Which of 9 films that contain arsenic has a work function of 4.74 eV, within 0.04 eV? I calculated the work function for one candidate at a time, using PBE in VASP.

The mean nearest-neighbour distance for each candidate, from earlier calculations:

| candidate | crystal structure | film | mean nearest-neighbour distance (Å) |
|---|---|---|---|
| Lu2BiAs(001) | – | 12 Å, As at the surface | 2.8997 |
| MoAs(001) | Pnma | 9.7 Å | 2.4992 |
| AlGa2As2N(100) | I-4m2 | 5.7 Å | 2.2156 |
| YFeAsS(100) | P4/nmm | 8.9 Å | 2.4713 |
| Ag3As(0001) | P6_3/mmc | 9.6 Å | 2.8897 |
| AgAs2(001) | Pnnm | 4.5 Å | 2.5049 |
| InAs(001) | rock salt | 14.4 Å | 2.8330 |
| NiAs2(001) | Pa-3 | 8.7 Å | 2.3317 |
| PtAs2(11-20) | CdI2 type | 5.4 Å | 2.4497 |

Earlier results for films that contain arsenic point to a rule that holds for most of them: a larger mean nearest-neighbour distance goes with a smaller work function. The candidates were picked on that basis.

I started with AgAs2(001). Its work function comes out as 4.14 eV. Too low. I moved to a smaller mean nearest-neighbour distance with NiAs2(001) (2.3317 Å), which gives 4.81 eV. That is too high, so the next candidate has a larger mean nearest-neighbour distance: PtAs2(11-20), at 2.4497 Å. It gives 4.76 eV. This is the crystal in question. The search is finished after three runs.